# Which pressure gives TiTa2NbN4 (P2/m) the wanted lattice parameter c

Target: a lattice parameter c of 5.3057 Å for TiTa2NbN4 (P2/m), within 0.0030 Å. The pressure is varied. Runs use PET-OMAD-S in UPET. Runs are available only at 0, 1.5, 3 and 6 GPa.

First run: 0 GPa, giving 5.3302 Å.

So far the value is too high. The search moves to 3 GPa because pressure usually shortens the lattice parameters. Result: 5.3148 Å.

A linear estimate from the last two runs puts the target at about 4.8 GPa. The next run is at 6 GPa, the nearest setting. Result: 5.2996 Å.

Result: no setting found. The target, 5.3057 Å, sits between the values for the neighbouring settings 3 GPa and 6 GPa. 6 GPa is nearest with 5.2996 Å. A linear estimate places 5.3057 Å at about 4.8 GPa.